The biaxial strain in the (001) plane at which Zr3HfO8 (P-4m2) attains a given density

The question is at which biaxial strain in the (001) plane the density of Zr3HfO8 (P-4m2) reaches 7.45 g/cm³, within 0.01 g/cm³. Calculations with PBEsol in Quantum ESPRESSO 7.5 provide the answer. Calculations are available only at -2.4, -1.6, -0.8 and 0 %, so the search is confined to these settings.

The first calculation, at 0 %, gives 7.27 g/cm³.

It is known that stretching a crystal usually lowers its density. As the result so far was too low, the search continued with -1.6 %, yielding 7.45 g/cm³. That result falls within the tolerance, which brought the search to an end.